I looked for the biaxial strain in the (001) plane that gives AlNi (CsCl type) an in-plane stress of 1.686 GPa, allowing 0.300 GPa either way. The calculations use PBEsol in Quantum ESPRESSO 7.5. The available runs cover -1.5, -0.75, +0.75 and +1.5 % and nothing in between.

I start at -0.75 % and get -1.736 GPa. At this point the value was too low, and it is known that more stretching needs more tensile stress. Following that, I tried +1.5 %, which gave 3.472 GPa. A linear estimate gives about +0.73 %. The nearest available setting is +0.75 %, and there the value is 1.671 GPa. This lies close enough to the target of 1.686 GPa, and I stopped after three runs.

The table below gives every run, in the order in which I ran them.

\begin{tabular}{lr}
\hline
strain (\%) & in-plane stress (GPa) \\
\hline
-0.75 & -1.736 \\
1.5 & 3.472 \\
0.75 & 1.671 \\
\hline
\end{tabular}